Calculations with G0W0@PBEsol in VASP were used to find the strain along [110] under uniaxial stress giving RbF (rock salt) a minimum direct gap of 9.21 eV, within 0.01 eV. The structures used here came from an earlier relaxation with PBEsol. No runs were possible between or beyond the listed settings, which were -2, -1, 0, +1 and +2 %.

The search began at 0 %, which gave 9.18 eV. The result fell short of the target, but a single run gave no direction. A second run at -1 % gave 9.19 eV. The last two runs, joined by a straight line, met the target near -3.0 %. The next run used -2 %, as near as was available, and gave 9.21 eV. With this the target was reached within the tolerance. The search took three runs in total.